The task is to find, among 9 crystals of space group Pnc2, a crystal with a lattice parameter b of 4.882 Å, give or take 0.010 Å. Calculations with PET-OMat-S, carried out in UPET 0.3.1, are made for one candidate after another.

The following table gives the known mean atomic mass of each candidate.

```
candidate  mean atomic mass (u)
ScTaO4                       48
TaAlO4                       45
VSnO4                        39
VWO4                         50
ZrSnO4                       46
TiVO4                        27
TaVO4                        49
HfSnO4                       60
TiSnO4                       38
```

Among crystals of space group Pnc2, a higher mean atomic mass has mostly gone together with a larger lattice parameter b in earlier results, and the search uses this to decide which candidate to try.

We start with TaAlO4, for which the calculation gives 4.616 Å. That result is too low, so a crystal with a higher mean atomic mass comes next: HfSnO4, whose mean atomic mass is 60 u. It gives 4.876 Å. This crystal is therefore the one the search was looking for.